Among 8 crystals that contain strontium, we searched for one with a refractive index at 589 nm with excitons of 2.02 to within 0.02. Each candidate was calculated in turn with G0W0+BSE as implemented in VASP. The geometries come from an earlier relaxation with r2SCAN.

The following table lists the mean atomic mass, which is known for every candidate.

| candidate | mean atomic mass (u) |
|---|---|
| BaSrZr2O6 (I-42m) | 50.34 |
| SrTiO3 (I4/mcm) | 36.70 |
| SrTiO3 (R3c) | 36.70 |
| Sr2ZrTiO6 (P4/mmm) | 41.03 |
| SrZrO3 (I4/mcm) | 45.37 |
| SrWO4 (I4_1/a) | 55.91 |
| SrHfO3 (I4/mcm) | 62.82 |
| SrO2 (Cmcm) | 39.87 |

Among crystals that contain strontium, a higher mean atomic mass mostly goes with a lower refractive index at 589 nm with excitons, according to earlier results. We use this to guide the search.

1. Sr2ZrTiO6 was calculated first and gave a refractive index at 589 nm with excitons of 2.26.
2. To lower the result, the next candidate needed a higher mean atomic mass. BaSrZr2O6, with 50.34 u, gave 2.19.
3. With the result above the target, we turned to SrWO4, whose mean atomic mass of 55.91 u is higher. It yielded 1.87.

After three runs, no candidate met the search criterion. The values obtained, together with the selection rule, place the mean atomic mass of the sought crystal between 50.34 u and 55.91 u. No remaining untested crystal has a mean atomic mass in that range. The nearest value, 1.87, was obtained for SrWO4.